Among 9 crystals of space group I-4m2, the one with a maximum zone-centre phonon frequency without LO shift of 206 cm⁻¹, within 30 cm⁻¹, was sought. The maximum zone-centre phonon frequency without LO shift was calculated for one candidate at a time with MACE-MPA-0 in MACE 0.3.16.

The candidates are listed below together with their volume per atom, as determined in earlier calculations.

```
candidate,volume per atom (Å³)
ErCoAuB2,12.56
SnSbO4,14.93
Si5GeC4,12.16
AlIn2SbAs2,29.30
CuAg2Sn,17.82
HfCdAs2O8,12.70
In2GeTe2S2,26.60
HfTiS4,21.90
HfSi2SnO8,10.99
```

Earlier results for crystals of space group I-4m2 show that those with a larger volume per atom mostly have a lower maximum zone-centre phonon frequency without LO shift. This relation was used to guide the choice of candidates. For SnSbO4, the first candidate, the calculation gave 538 cm⁻¹. Too high a result led to the choice of a crystal with a larger volume per atom, namely HfTiS4 (21.90 Å³), which yielded 298 cm⁻¹. Drawing a straight line through the last two results gives a volume per atom of about 24.57 Å³. Calculation of In2GeTe2S2, the nearest remaining candidate at 26.60 Å³, yielded 205 cm⁻¹. Since the result corresponds to the target of 206 cm⁻¹, this crystal was taken as the one sought.